## Effect of biaxial strain in its plane on the film height of ZrSnSe4 (single layer), with a target value in view

Using r2SCAN in GPAW 26.7.0, I look for the biaxial strain in its plane at which ZrSnSe4 (single layer) reaches a film height of 3.196 Å, within 0.005 Å. Runs are available at -1.5, -0.75, 0, +0.75 and +1.5 % and at no other settings.

I start at 0 % and obtain 3.145 Å. The value is below the target. To find the direction, I run a second point at −0.75 %, which gives 3.172 Å. From a straight line through the last two points, the target lies at roughly −1.42 %. I use −1.5 % and get 3.199 Å. The value is close enough to 3.196 Å, so I end the search after three runs.